The aim is to find the biaxial strain in the (0001) plane for which C (P6_3/mmc) has an elastic constant C13 of 3.5 GPa, with a tolerance of 1.0 GPa. Each run is a calculation with rev-vdW-DF2 in Quantum ESPRESSO. Results can be looked up for the settings -1.2, 0, +1.2 and +2.4 %, but not for any intermediate setting.

The search begins with a run at 0 %. The result is -4.1 GPa.

That is too low, and one run alone does not show which way to go, so a second run is made at +2.4 %. It gives -16.8 GPa.

The last two runs, joined by a straight line, point to about -1.4 %. The nearest available setting is -1.2 %. It gives 3.5 GPa.

This meets the target within the tolerance. In total the search took three runs.